NiSe (NiAs type): setting the density by pressure

Sought here is the pressure that gives NiSe (NiAs type) a density of 7.938 g/cm³ within 0.020 g/cm³. The values come from r2SCAN in VASP. Runs are possible only at 0, 2.5, 5 and 7.5 GPa.

With 0 GPa as the starting point, the value is 7.522 g/cm³. The value so far is too low. Since pressure raises the density, the next run moves to 5 GPa, which gives 7.804 g/cm³. Following a straight line through the last two runs leads to about 7.4 GPa. At 7.5 GPa, nearest to that, the result is 7.932 g/cm³. The target of 7.938 g/cm³ is met within the tolerance, and the search is complete after three runs.